### Matching a set ionisation energy across films that contain vanadium

The question is which of 16 films that contain vanadium has an ionisation energy of 5.208 eV, within 0.100 eV. The ionisation energy is calculated for one candidate at a time with PBE in VASP. Earlier calculations provide the band gap for all candidates. The table gives them.

```
candidate       crystal structure    film  band gap (eV)
Na4VSbAs4(010)               I222   7.0 Å          0.292
VCrO4(110)                   Cmcm  13.9 Å          0.205
CaV2O6(010)                  C2/m   7.3 Å          2.903
TaVO5(100)                 Pmn2_1   5.6 Å          1.547
VAlC2(11-20)                 P3m1   6.8 Å          0.352
VMnO4(100)                 Pmn2_1   8.6 Å          0.219
GdVO4(110)               I4_1/amd   7.7 Å          2.630
VTlC2(11-20)                  R3m   5.2 Å          0.172
VAlO4(100)                  I-4m2   7.4 Å          1.325
NaVO3(001)                   C2/c  11.2 Å          2.916
Zr3VO8(001)                  Immm   6.8 Å          0.371
VInO4(010)                   P2/c   5.7 Å          1.966
HfVO4(010)                     Pc   4.9 Å          0.287
LaVO4(100)               I4_1/amd   7.5 Å          3.121
V4GaS8(001)                 F-43m   4.9 Å          0.150
V2Mn2O7(110)                 C2/m  10.2 Å          0.799
```

Among films that contain vanadium, a larger band gap mostly goes with a higher ionisation energy. This rule comes from earlier results. It is used to pick the next candidate.

For VMnO4(100), the first candidate, the ionisation energy is 5.707 eV. This is above the target. The next candidate should have a smaller band gap. The choice is V4GaS8(001) (0.150 eV), which gives 5.244 eV. This result meets the target of 5.208 eV. The search ends with this crystal.